The aim is to find the pressure at which the volume per atom of GeSn (I-4m2) reaches 22.44 Å³, within 0.09 Å³. Calculations with r2SCAN in VASP are used to answer this. Calculations are available only at the settings 0, 2, 4 and 6 GPa.

The first run, at 0 GPa, gives 23.09 Å³. The value so far is too high. Since pressure lowers the volume per atom, the next run used 2 GPa, which gave 22.44 Å³. This meets the target of 22.44 Å³ within the tolerance, and the search concludes after two runs.